**Finding the pressure at which ZnS (P6_3mc) reaches a wanted mean nearest-neighbour distance**

This search targets a mean nearest-neighbour distance of 2.3272 Å (within 0.0020 Å) for ZnS (P6_3mc), varying the pressure. All runs use PBE in the unnamed plane-wave code. Runs can be performed at 0, 1.5, 3 and 4.5 GPa, but not at any intermediate setting.

Our first run is at 0 GPa and gives 2.3569 Å. Given that pressure usually brings the atoms closer together, we step from a result that is too high to 1.5 GPa. There we find 2.3407 Å. Drawing a straight line through the latest two points puts the target near 2.8 GPa. At 3 GPa, the closest setting, the result is 2.3260 Å. This lies within the tolerance, which completes the search.